**Screening silver-doped crystals that contain indium for a given change in volume per atom**

Here is how I searched 13 silver-doped crystals that contain indium for a change in volume per atom of -0.76 %, to within 0.10 %. Each candidate was calculated separately with PET-OMat-S in UPET.

From earlier calculations, the distance to the site's neighbours of each candidate is already known:

```json
[
  {"candidate": "MgIn2", "crystal structure": "I4/mmm", "defect": "Ag-doped, cell of 27 atoms", "mean distance to neighbours (Å)": 3.20},
  {"candidate": "GaInCu2Se4", "crystal structure": "I-4", "defect": "Ag-doped, cell of 32 atoms", "mean distance to neighbours (Å)": 2.62},
  {"candidate": "InAs", "crystal structure": "zinc blende", "defect": "Ag-doped, cell of 32 atoms", "mean distance to neighbours (Å)": 2.59},
  {"candidate": "In2FeS4", "crystal structure": "spinel", "defect": "Ag-doped, cell of 28 atoms", "mean distance to neighbours (Å)": 2.52},
  {"candidate": "InN", "crystal structure": "wurtzite", "defect": "Ag-doped, cell of 36 atoms", "mean distance to neighbours (Å)": 2.26},
  {"candidate": "CuInS2", "crystal structure": "I-42d", "defect": "Ag-doped, cell of 32 atoms", "mean distance to neighbours (Å)": 2.53},
  {"candidate": "InPt5P", "crystal structure": "P4/mmm", "defect": "Ag-doped, cell of 28 atoms", "mean distance to neighbours (Å)": 2.87},
  {"candidate": "AlInCdO4", "crystal structure": "R3m", "defect": "Ag-doped, cell of 28 atoms", "mean distance to neighbours (Å)": 2.23},
  {"candidate": "InTl", "crystal structure": "R-3m", "defect": "Ag-doped, cell of 32 atoms", "mean distance to neighbours (Å)": 3.33},
  {"candidate": "In7Pt3", "crystal structure": "Im-3m", "defect": "Ag-doped, cell of 40 atoms", "mean distance to neighbours (Å)": 2.89},
  {"candidate": "In2Si2O7", "crystal structure": "C2/m", "defect": "Ag-doped, cell of 33 atoms", "mean distance to neighbours (Å)": 2.28},
  {"candidate": "LuInAu2", "crystal structure": "Heusler", "defect": "Ag-doped, cell of 32 atoms", "mean distance to neighbours (Å)": 3.02},
  {"candidate": "AlInHgSe2S2", "crystal structure": "C2", "defect": "Ag-doped, cell of 35 atoms", "mean distance to neighbours (Å)": 2.63}
]
```

The choice was guided by earlier results on silver-doped crystals that contain indium: those with a larger distance to the site's neighbours mostly have a smaller change in volume per atom.

I began with Ag-doped InN and found a change in volume per atom of 0.15 %.

That was too high. I tried Ag-doped InAs next, with a distance to the site's neighbours of 2.59 Å, which is larger, and found -0.80 %.

So this one fits, and I did not need to look further.